This section looks for a mean nearest-neighbour distance of 2.1684 Å, within 0.0300 Å, among 13 crystals that contain scandium. We compute the mean nearest-neighbour distance of each candidate separately, with r2SCAN in VASP.

The table below gives the known mean atomic mass of each candidate.

```json
[
  {"candidate": "Sc2AlIn2N5", "structure": "C2/m", "mean atomic mass (u)": 41.7},
  {"candidate": "LaScO3", "structure": "C2/m", "mean atomic mass (u)": 46.4},
  {"candidate": "ScAlN2", "structure": "Pmn2_1", "mean atomic mass (u)": 25.0},
  {"candidate": "ScGa2InN4", "structure": "Cmmm", "mean atomic mass (u)": 44.4},
  {"candidate": "Y2ScAlO6", "structure": "P-6m2", "mean atomic mass (u)": 34.6},
  {"candidate": "ScSe", "structure": "P6_3/mmc", "mean atomic mass (u)": 62.0},
  {"candidate": "ScInN2", "structure": "R-3m", "mean atomic mass (u)": 46.9},
  {"candidate": "YSc2Al2N5", "structure": "C2/m", "mean atomic mass (u)": 30.3},
  {"candidate": "Sc2TeO2", "structure": "I4/mmm", "mean atomic mass (u)": 49.9},
  {"candidate": "ScZr5VTe2", "structure": "Amm2", "mean atomic mass (u)": 89.7},
  {"candidate": "Sc2Cd3SnO8", "structure": "Cm", "mean atomic mass (u)": 48.1},
  {"candidate": "La2ScRuO6", "structure": "I4/m", "mean atomic mass (u)": 52.0},
  {"candidate": "YSc2Al3N6", "structure": "Amm2", "mean atomic mass (u)": 28.7}
]
```

Earlier work on crystals that contain scandium shows a trend. A higher mean atomic mass mostly comes with a larger mean nearest-neighbour distance. The next candidate is chosen with this in mind. ScZr5VTe2 is calculated first. It gives 2.8444 Å. Since the result is too high, ScInN2 comes next. Its mean atomic mass of 46.9 u is lower. The calculation gives 2.2780 Å. By a straight line through the last two results, the target needs a mean atomic mass of about 38.6 u. We pick Sc2AlIn2N5, whose mean atomic mass of 41.7 u is closest. It gives 2.1812 Å. This crystal meets the target of 2.1684 Å. No more candidates need testing.